In this example, runs with SevenNet-l3i5+D3(BJ) in SevenNet are made at different settings of biaxial strain in the (10-10) plane until the volume per atom of MgZnO2 (P-6m2) lies within 0.010 Å³ of 11.210 Å³. The setting can take only the values -2.25, -1.5, -0.75 and 0 %, and each run uses one of these.

A first calculation at 0 % gives 11.340 Å³.

Result so far: too high. Physical basis for the next step: stretching a crystal usually gives it more volume. Next setting: -1.5 %, giving 11.204 Å³.

This agrees with the target of 11.210 Å³ to within the tolerance, which ends the search after two runs.